## Finding the biaxial strain in the (0001) plane that gives Ga3B2SbAs4 (R3m) the wanted mean nearest-neighbour distance

I want to find the biaxial strain in the (0001) plane at which Ga3B2SbAs4 (R3m) has a mean nearest-neighbour distance of 2.263 Å, to within 0.001 Å. The runs use PET-OMAD-S in UPET 0.3.1. The calculations can be set up at -1, 0, +1 and +2 %, and at no other settings.

Starting at +1 %, the calculation gives 2.268 Å. So far the result is too high. It is known that stretching a crystal usually moves its atoms apart. That points to 0 % as the next setting, and it gives 2.262 Å. This lies within the tolerance of the target, so the search ends here. Interpolated between the runs, 2.263 Å exactly corresponds to roughly +0.17 %.